Goal: find the strain along [110] under uniaxial stress at which the mean nearest-neighbour distance of GaAs (zinc blende) reaches 2.463 Å, within 0.001 Å. Calculations with WC in SIESTA 5.4.2 are used to answer this. Only -1.5, -1, -0.5 and 0 % are available as settings for the runs.

The search starts at 0 %, which gives 2.471 Å. Result too high at this point. It is known that stretching a crystal usually moves its atoms apart. Following that, -1 % was tried and gave 2.463 Å. Close enough to 2.463 Å. Done after two runs.